The task is to find, among 9 crystals with the fluorite structure, one whose volume per atom is 37.54 Å³ within 1.00 Å³. Candidates are calculated one by one with PBE, using VASP. As a guide, the known mean atomic mass of each candidate is collected in the table that follows.

```json
[
  {"candidate": "CuO2", "mean atomic mass (u)": 32},
  {"candidate": "TlSi2", "mean atomic mass (u)": 87},
  {"candidate": "CO2", "mean atomic mass (u)": 15},
  {"candidate": "TiO2", "mean atomic mass (u)": 27},
  {"candidate": "SiSe2", "mean atomic mass (u)": 62},
  {"candidate": "TiTl2", "mean atomic mass (u)": 152},
  {"candidate": "GaSe2", "mean atomic mass (u)": 76},
  {"candidate": "GeCl2", "mean atomic mass (u)": 48},
  {"candidate": "KI2", "mean atomic mass (u)": 98}
]
```

Within crystals with the fluorite structure, earlier results show the volume per atom mostly rising as the mean atomic mass does, so that a higher mean atomic mass points to a larger volume per atom. This guides the selection.

The search starts with TiO2. Its volume per atom is 9.41 Å³.

This is too low, so a crystal with a higher mean atomic mass comes next: KI2, with 98 u. It gives 47.75 Å³.

A straight line through the last two results puts the target at a mean atomic mass of about 79 u. Of the crystals left, GaSe2 comes nearest, at 76 u, and gives 22.94 Å³.

Fitting a straight line to the last two results gives about 89 u as the mean atomic mass for the target. With 87 u, TlSi2 is the nearest candidate left, and it comes out at 24.76 Å³.

In this case the search yields no crystal that meets the requirement. According to the calculations and the rule that directed the choice of candidates, the mean atomic mass sought lies between 87 u and 98 u. None of the untried crystals has a value there. The closest of the results, 47.75 Å³, was obtained for KI2 in the course of four runs.